Which of the crystals of four elements has the wanted effective hole mass

Among 9 crystals of four elements, a crystal with an effective hole mass of 0.9 mₑ, within 0.1 mₑ, is sought. Each effective hole mass comes from a PBEsol calculation in GPAW, done one candidate after another.

Earlier calculations give the minimum direct gap for each candidate, as listed below.

```
candidate    structure  minimum direct gap (eV)
Cs2TaAgS4         Fddd                    2.603
Li4SiCS6            C2                    1.494
Al3In3As4P2         Cm                    0.879
RbMg2AsSe        I-4m2                    0.663
AlGaSbAs           R3m                    0.414
ZnCd4Se3S2        Imm2                    0.700
BaHfAl2O6       P2_1/m                    2.287
KLiCdTe2         I-4m2                    1.354
ZrTiSn2O6          R3m                    2.188
```

Earlier results for crystals of four elements show that those with a larger minimum direct gap mostly have a larger effective hole mass, and this guides the choice. For the first candidate, Cs2TaAgS4, the result is 1.6 mₑ. Since the result is too high, Li4SiCS6 is chosen for its smaller minimum direct gap (1.494 eV). It gives 1.0 mₑ. This matches the target of 0.9 mₑ within the tolerance, and after two runs the crystal sought has been found.